## Pressure as a control on the density of Hf3SnO8 (P-4m2)

We sought the pressure at which the density of Hf3SnO8 (P-4m2) reached 9.55 g/cm³ to within 0.02 g/cm³, using PET-OMat-S calculations in UPET 0.3.1. The search was limited to the settings for which runs were possible, namely 0, 2, 4 and 6 GPa.

A first run at 0 GPa gave 9.44 g/cm³.

4 GPa came next and gave 9.67 g/cm³. It was chosen because the value had been too low and pressure raises the density.

From a straight line through the last two points, the target lay at about 1.9 GPa. The run at 2 GPa, the nearest setting, gave 9.56 g/cm³.

This met the target of 9.55 g/cm³ within the tolerance after three runs in total.

The following table records each run in the sequence in which it was performed.

\begin{tabular}{lr}
\hline
pressure (GPa) & density (g/cm³) \\
\hline
0 & 9.44 \\
4 & 9.67 \\
2 & 9.56 \\
\hline
\end{tabular}